### The density across crystals of space group R3m that contain phosphorus and the search for a desired value

To identify, among 10 crystals of space group R3m that contain phosphorus, a crystal with a density of 4.72 g/cm³ to within 0.09 g/cm³, GFN1-xTB calculations in tblite are carried out for one candidate after another.

The following table lists the known mean atomic mass of all candidates.

\begin{tabular}{lr}
\hline
candidate & mean atomic mass (u) \\
\hline
Al3GaInP5 & 42 \\
Al3Ga4P7 & 41 \\
Al4As3P & 45 \\
AlGa6As5P2 & 63 \\
Al7As6P & 48 \\
Al8As5P3 & 43 \\
Ga7As6P & 69 \\
Ga2AsP & 61 \\
In7As6P & 92 \\
In7As5P2 & 89 \\
\hline
\end{tabular}

The choice is guided by earlier results for crystals of space group R3m that contain phosphorus, in which the density is mostly higher where the mean atomic mass is higher.

We begin with Al7As6P, which gives 3.67 g/cm³. The value lies below the target, and Ga7As6P, whose mean atomic mass of 69 u is higher, is tried next. The result is 4.83 g/cm³. The two most recent results, taken as lying on a straight line, indicate a mean atomic mass of approximately 67 u. AlGa6As5P2, with 63 u, is closest to this and yields 4.50 g/cm³. With three runs completed, the search has to be left unresolved. Its guiding rule and the results to date would place the mean atomic mass of the wanted crystal between 63 u and 69 u, a window that none of the candidates not yet tried occupies. The nearest approach was Ga7As6P's 4.83 g/cm³.